### Finding a crystal with a given maximum zone-centre phonon frequency without LO shift among crystals of three elements

We searched 9 crystals of three elements for one with a maximum zone-centre phonon frequency without LO shift of 244.7 cm⁻¹, within 20.0 cm⁻¹. Each candidate was calculated in turn with PET-OMat-S in UPET 0.3.1.

The known mean atomic mass of every candidate is listed below.

| candidate | structure | mean atomic mass (u) |
|---|---|---|
| VSiC2 | P6_3mc | 25.76 |
| NiAg2Sn | P3m1 | 98.29 |
| Ti5VC6 | C2/m | 30.20 |
| Pd2SiGe | P4mm | 78.39 |
| HfTiSi4 | P2/c | 56.45 |
| Zr5HfO6 | P-6 | 60.88 |
| Al7As5P2 | R3m | 44.67 |
| Al5GaN6 | R3 | 24.06 |
| LuCo3P2 | P6/mmm | 68.95 |

Among crystals of three elements, a higher mean atomic mass mostly goes with a lower maximum zone-centre phonon frequency without LO shift, according to earlier results. This trend guided the search.

The first candidate is Al5GaN6. Its maximum zone-centre phonon frequency without LO shift is 702.9 cm⁻¹. The value is too high. The next candidate, NiAg2Sn, has a higher mean atomic mass of 98.29 u and gives 221.7 cm⁻¹. The result falls short of the target. Pd2SiGe, with its lower mean atomic mass of 78.39 u, gives 286.7 cm⁻¹. The search ended without a match. From the results so far and the search rule, the wanted crystal should have a mean atomic mass between 78.39 u and 98.29 u. None of the untried candidates lies in this range. The closest result was that of NiAg2Sn, with 221.7 cm⁻¹.